At what biaxial strain in the (001) plane does the in-plane stress of Ba2SrSn3O9 (P4/mmm) come to -5.8 GPa, within 1.0 GPa? I answered this with PBEsol calculations in VASP 6.6.1. In practice, runs were possible at the following settings and no others: -3, -1.5, +1.5 and +3 %.

A first run was made at +3 %, and the result is 8.4 GPa.

It is known that more stretching needs more tensile stress. As the result up to this point was too high, this pointed towards +1.5 %, which gave 4.5 GPa.

A straight line through the last two runs reaches the target at about -2.5 %. The nearest available setting is -3 %, which gives -11.6 GPa.

A linear estimate from the last two runs puts the target at roughly -1.4 %, so the next run was at -1.5 %, the closest setting available. It gives -5.3 GPa.

As this falls within the tolerance, no further runs were needed.